I searched 12 films with (001) faces that contain copper for a surface energy of 1.31 J/m², allowing 0.05 J/m². The calculations were made with EAM in LAMMPS 22 Jul 2025, one candidate after another. The table below lists the mean nearest-neighbour distance of each candidate, as known from earlier calculations.

\begin{tabular}{lrrr}
\hline
candidate & crystal structure & film & mean nearest-neighbour distance (Å) \\
\hline
NiCu(001) & C2/m & 12.7 Å & 2.4929 \\
CuAu2(001) & C2/c & 6.8 Å & 2.6546 \\
NiCu5(001) & P2/m & 12.5 Å & 2.5249 \\
AlCu(001) & Pmmn & 20.7 Å & 2.5120 \\
CuAg(001) & P4/nmm & 7.2 Å & 2.5971 \\
Cu6Ag(001) & C2/m & 11.5 Å & 2.5413 \\
Co2Cu3(001) & Immm & 18.9 Å & 2.5017 \\
Al5Cu(001) & P2/m & 20.0 Å & 2.6503 \\
Cu(001) & fcc & 16.3 Å & 2.5476 \\
CoCu2(001) & I4/mmm & 11.0 Å & 2.5244 \\
Al4Cu(001) & Immm & 7.0 Å & 2.6645 \\
NiCu4(001) & C2/m & 16.3 Å & 2.5177 \\
\hline
\end{tabular}

To choose the next candidate, I relied on earlier results for films with (001) faces that contain copper: those with a larger mean nearest-neighbour distance mostly show a lower surface energy. The first candidate was NiCu(001), for which the surface energy came out as 1.73 J/m². To bring the value down, the next crystal needed a larger mean nearest-neighbour distance. I took Cu(001), with 2.5476 Å, and the result was 1.29 J/m². This is the crystal sought. The search took two runs in total.